We are given 11 films with (001) faces that contain carbon and need one with a work function of 4.5 eV, to within 0.1 eV. Candidates are calculated one by one using PBEsol in GPAW. Earlier calculations give the following values of mean nearest-neighbour distance for the candidates.

| candidate | crystal structure | film | mean nearest-neighbour distance (Å) |
|---|---|---|---|
| Mo2C(001) | Pbcn | 5.2 Å | 2.054 |
| Hf3Ti2C5(001) | – | 12 Å, Ti at the surface | 2.188 |
| HfTa2C3(001) | I4/mmm | 13.5 Å | 2.190 |
| Hf2TaC3(001) | I4/mmm | 6.8 Å | 2.219 |
| ZrHfC2(001) | – | 9 Å, Hf at the surface | 2.273 |
| ZrMoC2(001) | – | 9 Å, Mo at the surface | 2.110 |
| Hf3Nb2C5(001) | – | 12 Å, Nb at the surface | 2.177 |
| SnC(001) | Pnnm | 7.1 Å | 1.812 |
| Ta2NbC3(001) | Immm | 18.9 Å | 2.187 |
| Zn2C(001) | P4_2/mnm | 4.9 Å | 1.919 |
| NbInC2(001) | – | 9 Å, In at the surface | 2.231 |

Here we rely on earlier results for films with (001) faces that contain carbon, in which a larger mean nearest-neighbour distance mostly goes together with a smaller work function. To start, we take ZrHfC2(001), which gives 4.2 eV. Too low, then. Next is Hf3Nb2C5(001), whose mean nearest-neighbour distance of 2.177 Å is smaller, and it yields 3.8 eV. Here the rule of thumb fails: Hf3Nb2C5(001) lies further from the target, so more than mean nearest-neighbour distance matters. The search proceeds. To bring the value up, the next candidate has a smaller mean nearest-neighbour distance: Zn2C(001) (1.919 Å). It returns 4.5 eV. With this crystal the search ends after three runs.